There are 10 crystals that contain scandium to choose from. The target is a density of 6.847 g/cm³, with a tolerance of 0.100 g/cm³. The candidates are calculated one after another with LAK in VASP.

The mean atomic mass is already known for every candidate. It is listed in the table below.

```
candidate          mean atomic mass (u)
Sc3InB (Pm-3m)                    52.10
ScN (NiAs type)                   29.48
KScTi2O6 (Pmm2)                   27.58
Ba2ScTaO6 (Fm-3m)                 59.66
La2ScAlO6 (Fm-3m)                 44.58
La2ScGaO6 (Fm-3m)                 48.85
ScSbO4 (Cmmm)                     38.45
ScRuGe (P-62m)                    72.89
La2ScInO6 (Fm-3m)                 53.36
Ba2ScTaO6 (Pmm2)                  59.66
```

Earlier results for crystals that contain scandium show a trend. Those with a higher mean atomic mass mostly have a higher density. We use this to guide the choice. For the first run, I chose ScSbO4. Its calculated density is 5.299 g/cm³. This is too low. The next choice is La2ScInO6, which has a higher mean atomic mass of 53.36 u. Its result is 6.259 g/cm³. This result is too low. So the next candidate should have a higher mean atomic mass. I chose Ba2ScTaO6 (Fm-3m), with a mean atomic mass of 59.66 u. It gives 6.900 g/cm³. The target of 6.847 g/cm³ is met within the tolerance. The search over crystals took three runs.